Crystals that contain phosphorus screened for a target mean nearest-neighbour distance

The task is to find a crystal among 11 crystals that contain phosphorus whose mean nearest-neighbour distance is 2.376 Å. A deviation of 0.020 Å is allowed. We calculate one candidate after another with PBE in the unnamed code.

For all candidates, the mean atomic mass is known in advance. It is listed below.

| candidate | mean atomic mass (u) |
|---|---|
| Co3Ni3P4 (Pmm2) | 47.68 |
| AlIn6BP6N2 (Imm2) | 58.79 |
| AlIn3P2N2 (Ima2) | 57.68 |
| In5AsP4 (Imm2) | 77.29 |
| AlGaAsP (Cm) | 50.65 |
| In4P3N (P-43m) | 70.78 |
| Mn3Co3AsP2 (P-62m) | 53.16 |
| Sr2SnSbP2 (P4mm) | 79.61 |
| GaAlP2 (F-43m) | 39.66 |
| KBa4P3O (I4/mcm) | 77.48 |
| GaInAsP (R3m) | 72.61 |

For crystals that contain phosphorus, earlier results link two properties. A higher mean atomic mass mostly comes with a larger mean nearest-neighbour distance. We pick candidates with this in mind.

1. The first calculation is for GaInAsP. It gives 2.461 Å.
2. This is too high. So we pick a crystal with a lower mean atomic mass: In4P3N, with 70.78 u. It gives 2.380 Å.

The value agrees with 2.376 Å within the tolerance. So this crystal is the one we wanted.